Screening of crystals with the rock-salt structure by lattice parameter a

The aim is to identify which of 9 crystals with the rock-salt structure has a lattice parameter a of 5.4316 Å within 0.0200 Å. Candidates are calculated one after another with PBEsol in SIESTA 5.4.2. Before the search, the mean atomic mass of each candidate is already available, as shown in the following table.

```
candidate  mean atomic mass (u)
GaS                        50.9
ZrGe                       81.9
GaTe                       98.7
GaSb                       95.7
AsSe                       76.9
ZnTe                       96.5
CdS                        72.2
AgCl                       71.7
CrP                        41.5
```

In earlier results for crystals with the rock-salt structure, the lattice parameter a is mostly larger when the mean atomic mass is higher. The selection of candidates is based on this.

The calculation of ZnTe is carried out first and gives 5.6413 Å.

The last result exceeds the target. A candidate with a lower mean atomic mass is therefore calculated: ZrGe (81.9 u), which yields 5.4305 Å.

The search ends here, since this crystal reaches the target of 5.4316 Å within the tolerance after two runs.